### Finding a crystal with a given formation energy among crystals that contain copper

I wanted to find which of 9 crystals that contain copper has a formation energy of 0.12 eV/atom, within 0.02 eV/atom, calculating the formation energy for one candidate at a time with SevenNet-l3i5 in SevenNet. Earlier calculations provide the mean nearest-neighbour distance for all candidates. I list them here.

```
candidate            mean nearest-neighbour distance (Å)
CuAg2Bi (Pmm2)                                      2.84
AlInCu2Se4 (I-4)                                    2.46
Al4CuRu (I422)                                      2.56
GaInCu2Te4 (I-4)                                    2.64
AlCuIrRu (P4mm)                                     2.57
In2Cu3Rh3 (R-3m)                                    2.67
Al5Cu2Ag2Rh (Cm)                                    2.54
Ta2Al8NiCu (P4/mmm)                                 2.60
AlCuF4 (Cmmm)                                       1.88
```

For crystals that contain copper, earlier results show that a larger mean nearest-neighbour distance mostly goes with a higher formation energy, and I choose the next candidate on that basis. My first calculation was for Ta2Al8NiCu. It gave -0.14 eV/atom. To bring the value up, I picked In2Cu3Rh3, with a larger mean nearest-neighbour distance (2.67 Å), and got -0.08 eV/atom. The result is below the target. Next came CuAg2Bi, with a larger mean nearest-neighbour distance of 2.84 Å, which gave 0.12 eV/atom. This crystal is the one I was looking for.